Finding the pressure at which B3AsPN (Cm) reaches a given mean nearest-neighbour distance

In this exercise we look for the pressure at which B3AsPN (Cm) has a mean nearest-neighbour distance of 1.7350 Å, within 0.0010 Å. The calculations are done with r2SCAN in VASP. Runs are available only at 0, 2.5, 5 and 10 GPa, and no intermediate settings may be used.

A first calculation at 0 GPa yields 1.7577 Å. So far the value is too high. Since pressure usually brings the atoms closer together, the next setting should lie on the side that corrects this, and we therefore try 5 GPa, which gives 1.7458 Å. The straight line through the two latest runs meets the target at about 9.5 GPa. Taking the nearest available setting, 10 GPa, we find 1.7348 Å. This is within the tolerance of the target, so the search ends here.